Aim: find which of 10 crystals of space group P-4m2 that contain sulfur has a lattice parameter c of 5.68 Å, within 0.03 Å. The lattice parameter c is calculated with AM05 in SIESTA 5.4.2, one candidate at a time.

The table gives the known mean atomic mass of each candidate.

```
candidate  mean atomic mass (u)
Zn2TeS                       73
Mg2TeS                       52
Hg2SeS                      128
Zn2SeS                       60
Mg2SeS                       40
Pb2SeS                      131
CdZnS2                       60
Cd2TeS                       96
Cd2SeS                       84
Be2TeS                       44
```

Earlier data on crystals of space group P-4m2 that contain sulfur: mean atomic mass and lattice parameter c mostly rise together. So a higher mean atomic mass points to a larger lattice parameter c. This guides the selection.

Start with Cd2SeS. The run gives 5.94 Å.

The result is too high. Next is a crystal with a lower mean atomic mass: Zn2SeS, with 60 u. It gives 5.50 Å.

A straight line through the last two results puts the target at a mean atomic mass of about 70 u. Closest among those left is Zn2TeS (73 u), which gives 5.68 Å.

The result is within the tolerance. This crystal is the answer. The search took three runs.